The aim is to identify, among 9 crystals that contain tin, a crystal with a formation energy within 0.080 eV/atom of -0.354 eV/atom. The formation energy is obtained with r2SCAN in VASP for a single candidate at a time.

Known in advance for all candidates is the mean atomic mass, as listed here:

| candidate | structure | mean atomic mass (u) |
|---|---|---|
| Ca6SiSnO2 | Fm-3m | 41.9 |
| Si2Ge3Sn2C | Pmm2 | 65.4 |
| Zn2SiSnSb4 | I-4 | 95.6 |
| Sn2OF2 | P4_2/nmc | 58.3 |
| Sn3Se2S | C2/m | 91.0 |
| SnO2 | Fd-3m | 50.2 |
| La2Zn6Sn3 | P-62m | 93.3 |
| PtSn4 | Ccce | 134.0 |
| AgSn | P3m1 | 113.3 |

The choice follows a trend seen in earlier results for crystals that contain tin, in which a higher mean atomic mass mostly goes with a higher formation energy.

The first candidate is SnO2, for which the formation energy comes out as -1.632 eV/atom. The value lies below the target. The search therefore turns to Zn2SiSnSb4, whose mean atomic mass of 95.6 u is higher, and obtains -0.057 eV/atom. The last two results, joined by a straight line, suggest a mean atomic mass of about 87.0 u. Among the candidates not yet calculated, Sn3Se2S (91.0 u) is closest. It gives -0.398 eV/atom. This crystal is the one sought, and the search concludes after three runs.